# A search for a target volume per atom of ScS (rock salt) by adjusting the pressure

For ScS (rock salt), the pressure is varied until the volume per atom reaches 16.69 Å³ within 0.05 Å³, with each run calculated by PBEsol in Quantum ESPRESSO. The choice is limited to 0, 2.5, 5 and 7.5 GPa, because runs were possible only at these settings.

The search begins at 5 GPa, and the result there is 16.33 Å³.

Up to this point the value was too low. It is known that pressure lowers the volume per atom, so the search moved to 2.5 GPa and obtained 16.66 Å³.

The difference from the target is within the tolerance, and the search was complete after two runs.